Our goal is a shear modulus of 56.89 GPa, within 4.00 GPa, among 10 crystals of two elements. We run PBEsol in the unnamed code on one candidate at a time. We start from the mean nearest-neighbour distance of each candidate, which earlier calculations provide. The table shows the values.

| candidate | structure | mean nearest-neighbour distance (Å) |
|---|---|---|
| Ga3In5 | Fmmm | 3.07 |
| TaSi2 | Fddd | 2.54 |
| MnS | rock salt | 2.48 |
| PdSn2 | fluorite | 2.79 |
| WMo | CsCl type | 2.72 |
| PtBi | NiAs type | 2.81 |
| PdRu | P-3m1 | 2.63 |
| YS | rock salt | 2.73 |
| Hf2Ta3 | C2/m | 2.85 |
| InPd5 | P-62m | 2.76 |

For crystals of two elements, earlier results suggest that the mean nearest-neighbour distance and the shear modulus move in opposite directions: a larger mean nearest-neighbour distance mostly means a lower shear modulus. The choice of candidate follows this rule. The search begins with WMo. Its shear modulus is 143.98 GPa. We are above the target. The next crystal, Ga3In5, has a larger mean nearest-neighbour distance (3.07 Å) and gives 8.34 GPa. The value is below the target, so we go to a smaller mean nearest-neighbour distance. Hf2Ta3, with 2.85 Å, gives 41.58 GPa. Fitting a straight line to the last two results gives a mean nearest-neighbour distance of about 2.75 Å. The best match left is InPd5 (2.76 Å), which comes out at 54.19 GPa. This is the crystal we were looking for, so the search stops here.